The question addressed was at what biaxial strain in the (10-10) plane the volume per atom of AlGa3SbAs3 (P3m1) would be 24.9 Å³, with a tolerance of 0.1 Å³. It was answered by a series of GFN1-xTB calculations in tblite 0.8.0. The calculations were restricted to -2.4, -1.2, 0, +1.2 and +2.4 %, and no other settings were available.

A first calculation was carried out at +2.4 % and gave 25.2 Å³. The current value was too high, and because stretching a crystal usually gives it more volume, the search turned to the side this implied. At 0 % the result was 24.5 Å³. A linear estimate put the target at approximately +1.4 %. The closest setting that could be used was +1.2 %, where the result was 24.9 Å³. As this was within the tolerance, the search stopped at that point.